Which of 12 crystals that contain oxygen has an electronic permittivity of 2.148, within 0.100? We calculate the electronic permittivity candidate by candidate with PBE in VASP 6.6.1.

We take the band gap of each candidate from earlier calculations and collect it in the table below.

```
candidate   structure  band gap (eV)
Y2SO2           P-3m1           3.00
Ba3ZrSn2O9     P4/mmm           1.24
Mg3BeO4            Cm           3.74
LiSn2SbO6          R3           1.44
MgHfO3            R-3           5.08
K2NbSbO6        Fm-3m           2.00
Mg2In2O5     P6_3/mmc           1.41
SiO2           P6_322           5.44
HfSnO4         I4_1md           2.07
SrTi2SnO6        P4mm           1.19
ZrO2           P2_1/c           3.63
MgO             Pm-3n           2.90
```

Among crystals that contain oxygen, a larger band gap has mostly gone together with a lower electronic permittivity in earlier results, and the search makes use of this.

We start with ZrO2. The calculation gives 5.238.

To lower the result, we pick SiO2, whose band gap is larger at 5.44 eV. The calculation gives 2.147.

This crystal is the one the search looks for, and the search ends after two runs.